# Share of As replaced by P needed for GaAs (zinc blende) to reach a target band gap

For GaAs (zinc blende), the share of As replaced by P was sought at which the band gap equalled 0.722 eV to within 0.050 eV. All runs used PBEsol in VASP. Runs were restricted to 0, 25, 50, 75 and 100 %.

A first calculation at 100 % returned 1.453 eV. The initial setting was at one end of the range, and the result was too high. All remaining candidates lay on one side of it. The next run used 75 % and gave 1.153 eV. A straight-line estimate through the last two results gave roughly 39 %. Rounded to the nearest available setting, 50 %, this yielded 1.045 eV. The step had not gone far enough. Going on to 25 % gave 0.742 eV. That value lay within the tolerance, and the search was closed.

All runs from the steps above were collected in the table below, earliest first.

| share replaced (%) | band gap (eV) |
|---|---|
| 100 | 1.453 |
| 75 | 1.153 |
| 50 | 1.045 |
| 25 | 0.742 |